## The band gap of SnC (P6_3mc) as a function of biaxial strain in the (11-20) plane

For SnC (P6_3mc), we search for the biaxial strain in the (11-20) plane that gives a band gap of 1.806 eV within 0.007 eV. The runs use HSE06+D3(BJ) in VASP 6.6.1. Before these calculations, all structures had been relaxed with PBEsol. Calculations are available only at -2.4, -1.6, -0.8 and 0 %.

Run one uses 0 % and gives 1.758 eV. The search began at an end of the available settings. That result falls short of the target. The next candidate is -0.8 %, on the only side left. It yields 1.811 eV.

The target is reached within the tolerance. In total, two runs were made. An interpolation between the runs places exactly 1.806 eV at about -0.725 %.